At which pressure does the density of Te (Pm-3m) reach 6.60 g/cm³, within 0.03 g/cm³? This is determined by calculations with SevenNet-0 in SevenNet 0.13.0. Runs are possible only at the following settings: 0, 1, 2 and 4 GPa.

Starting at 0 GPa, a value of 6.47 g/cm³ is found.

The value so far is too low. Since pressure raises the density, the next setting was taken on the side this indicates: 2 GPa, which gave 6.73 g/cm³.

The last two runs, joined by a straight line, put the target near 1.0 GPa. At 1 GPa, the nearest available setting, 6.59 g/cm³ is obtained.

This meets the target of 6.60 g/cm³ within the tolerance. No further runs were made.